Matching a target substitution energy within chlorine-doped crystals

To find which of 11 chlorine-doped crystals has a substitution energy of 2.550 eV within 0.200 eV, candidates are calculated one at a time with PBEsol in VASP. For each candidate, the distance to the site's neighbours is already known from earlier calculations:

```
candidate	crystal structure	defect	mean distance to neighbours (Å)
Mg3CdO4	P4/mmm	Cl-doped, −1% biaxial strain in the (001) plane, cell of 32 atoms	2.489
SnSiO4	P2_1	Cl-doped, cell of 24 atoms	2.230
ZnS	zinc blende	Cl-doped, cell of 32 atoms	2.542
Al2CuS2O2	Imma	Cl-doped, cell of 28 atoms	2.509
MoS2	–	Cl-doped, sheet, cell of 36 atoms	2.484
NaInS2	R-3m	Cl-doped, cell of 28 atoms	2.865
ZrHf2TiN4	Pmmm	Cl-doped, cell of 32 atoms	2.467
Mg3TeSeS	Imm2	Cl-doped, cell of 30 atoms	2.678
ZrHf3C3N	R3m	Cl-doped, cell of 32 atoms	2.482
MgZnTe2	P-4m2	Cl-doped, cell of 32 atoms	2.765
Zn4Be2Se3S3	Cm	Cl-doped, cell of 36 atoms	2.456
```

Earlier results for chlorine-doped crystals show that those with a larger distance to the site's neighbours mostly have a lower substitution energy. This guides the choice of the next candidate.

Starting with Cl-doped MoS2, the substitution energy comes out at 1.290 eV.

Too low, so Cl-doped Zn4Be2Se3S3 is tried next, with a smaller distance to the site's neighbours of 2.456 Å. Its result is 1.761 eV.

The result is below the target. The next candidate, Cl-doped SnSiO4, has a smaller distance to the site's neighbours of 2.230 Å and gives 3.814 eV.

The search ended without a match. Judging by the results so far and the rule that guided the search, the wanted crystal should have a distance to the site's neighbours between 2.230 Å and 2.456 Å, but none of the untried candidates falls in that range. The closest result was that of Cl-doped Zn4Be2Se3S3, at 1.761 eV.